Which of the films with (0001) faces has the band gap we need

Out of 13 films with (0001) faces, we want the one with a band gap of 0.99 eV within 0.10 eV. The band gap comes from PBEsol calculations in GPAW, done candidate by candidate. For each candidate, the mean nearest-neighbour distance is known from earlier calculations and is given in the following table.

\begin{tabular}{lrrr}
\hline
candidate & crystal structure & film & mean nearest-neighbour distance (Å) \\
\hline
Al2O3(0001) & R-3c & 4.3 Å & 1.75 \\
Li3Al2(0001) & R-3m & 14.0 Å & 2.69 \\
Ga2Se3(0001) & P6\_122 & 16.0 Å & 2.40 \\
Na3P(0001) & P6\_3/mmc & 13.2 Å & 2.88 \\
GaAs(0001) & R-3m & 6.7 Å & 2.40 \\
TiTa2(0001) & P-3m1 & 8.5 Å & 2.66 \\
Co2Ir(0001) & – & 12 Å, Ir at the surface & 2.44 \\
Bi(0001) & R-3m & 7.8 Å & 3.07 \\
NbSi2(0001) & P6\_422 & 4.4 Å & 2.56 \\
TiZnO3(0001) & R-3 & 4.6 Å & 1.88 \\
Y2O3(0001) & R-3c & 10.0 Å & 2.15 \\
Lu2S3(0001) & R-3c & 6.0 Å & 2.50 \\
Mo3Sn(0001) & – & 9 Å, Sn at the surface & 2.66 \\
\hline
\end{tabular}

Earlier results for films with (0001) faces show that those with a larger mean nearest-neighbour distance mostly have a smaller band gap. We use this to guide the choice among the candidates.

1. We start with Y2O3(0001), which gives 2.45 eV.
2. Above target, so we go to NbSi2(0001), whose mean nearest-neighbour distance is larger at 2.56 Å. Result: 0.00 eV.
3. The result is below the target. We move to a smaller mean nearest-neighbour distance and pick Ga2Se3(0001) (2.40 Å), which gives 0.96 eV.

That meets the target of 0.99 eV within the tolerance, and the search stops here.